At which share of S replaced by P does the maximum gap near the Fermi level of ZrSn2S6 (sheet) reach 0.765 eV, within 0.030 eV? This is determined by calculations with r2SCAN in VASP. No settings other than 0, 5.56, 8.33 and 16.67 % were considered in the calculations.

A first run is made at 16.67 %. It gives 0.352 eV.

The extreme setting used first gave too low a value. Consequently, only the settings on one side were left to be tried, and the run with 8.33 % followed, yielding 0.746 eV. The deviation from the target is within the tolerance. The search was therefore closed.